### The mean nearest-neighbour distance of crystals of space group I-42m and how to select by it

Using SevenNet-l3i5 calculations in SevenNet, one crystal at a time, we look among 8 crystals of space group I-42m for a mean nearest-neighbour distance of 2.1750 Å, within 0.0040 Å. Each candidate is listed below together with its mean atomic mass, which is known beforehand.

```
candidate	mean atomic mass (u)
ZrHf3S8	73.6
KLaNb2O6	46.0
Al4CN2O	20.5
KScNb2O6	36.6
KYNb2O6	41.0
NaLaHf2O6	61.5
Y2ZrPbO6	57.2
SrCaSn2O6	46.1
```

The search is guided by a trend seen in earlier results for crystals of space group I-42m. In these, the ones with a higher mean atomic mass mostly have a larger mean nearest-neighbour distance as well.

The first candidate is Al4CN2O, and its mean nearest-neighbour distance comes out as 1.9209 Å. Since the result is too low, we choose KLaNb2O6, whose mean atomic mass of 46.0 u is higher. The calculation gives 2.1724 Å. With this result the search ends, since the crystal matches the target of 2.1750 Å.